### Which of the films that contain lithium has the wanted electron affinity

We searched 9 films that contain lithium for one with an electron affinity of 1.1 eV, within 0.1 eV, computing the electron affinity of each candidate in turn with SCAN in VASP. All structures were relaxed with PBEsol before these calculations. For each candidate the band gap is already known from earlier calculations:

```json
[
  {"candidate": "LiBiTeSe(100)", "crystal structure": "Pmn2_1", "film": "4.5 Å", "band gap (eV)": 1.38},
  {"candidate": "Li3Bi(0001)", "crystal structure": "P6_3/mmc", "film": "16.9 Å", "band gap (eV)": 0.83},
  {"candidate": "LiMgN(101)", "crystal structure": "–", "film": "12 Å, Li at the surface", "band gap (eV)": 1.56},
  {"candidate": "LiIO3(10-10)", "crystal structure": "P6_3", "film": "18.7 Å", "band gap (eV)": 3.84},
  {"candidate": "LiAlBr4(100)", "crystal structure": "Cmmm", "film": "16.8 Å", "band gap (eV)": 1.19},
  {"candidate": "LiBeAs(100)", "crystal structure": "P4/nmm", "film": "11.2 Å", "band gap (eV)": 1.53},
  {"candidate": "LiBr(001)", "crystal structure": "rock salt", "film": "10.8 Å", "band gap (eV)": 5.82},
  {"candidate": "RbLiSe(100)", "crystal structure": "P4/nmm", "film": "6.8 Å", "band gap (eV)": 2.37},
  {"candidate": "RbNaLi2O2(100)", "crystal structure": "Pmn2_1", "film": "5.2 Å", "band gap (eV)": 1.69}
]
```

The choice is guided by earlier results for films that contain lithium, in which a larger band gap mostly came with a smaller electron affinity.

We started with LiAlBr4(100), which gives 5.2 eV.

The result exceeds the target, so the next choice was LiBr(001), with its larger band gap of 5.82 eV. It gives 1.1 eV.

That is close enough to the target, 1.1 eV, and the search ends with this crystal after two runs.